### Finding the biaxial strain in the (001) plane that gives GeSn5N8 (Pm) a chosen volume per atom

The biaxial strain in the (001) plane is adjusted until the volume per atom of GeSn5N8 (Pm) lies within 0.020 Å³ of 16.598 Å³. Each run uses PBE as implemented in the unnamed code. The search is restricted to 0, +1, +2 and +3 %, since runs are possible at these settings alone.

Starting at 0 %, the calculation returns 16.233 Å³. It is known that stretching a crystal usually gives it more volume. With the current value too low, this fixes the side on which the next setting lies. The run at +1 % gave 16.422 Å³. A linear estimate puts the target at roughly +1.9 %. The nearest setting, +2 %, gives 16.593 Å³. With this result, the target of 16.598 Å³ is met within the tolerance. The search is complete.